At which biaxial strain in the (0001) plane does the band gap of Zn2AsI (R3m) come to 0.809 eV, to within 0.004 eV? Calculations with r2SCAN+D3(BJ) in VASP 6.6.1 are used to answer this. The crystal structures had been relaxed with PBEsol before these calculations were performed. Calculations are available only at the following settings: -1, 0, +1 and +2 %.

At +1 %, the initial calculation yields 0.781 eV. The result lies below the target. To establish the direction of the trend, a second run is performed at 0 %, with the result 0.809 eV. This is close enough to the target of 0.809 eV to satisfy the tolerance. The search therefore ends, having required two runs.